This entry determines, by calculations with PBE in GPAW, the pressure that brings the density of TaP (NiAs type) to 11.09 g/cm³ within 0.02 g/cm³. Runs can be performed only at 0, 2.5, 5 and 7.5 GPa.

The initial run is made at 2.5 GPa and gives 11.23 g/cm³.

Given that pressure raises the density, a value that is too high points towards 0 GPa. The run at that setting gives 11.09 g/cm³.

That result lies within the tolerance, and the search is complete.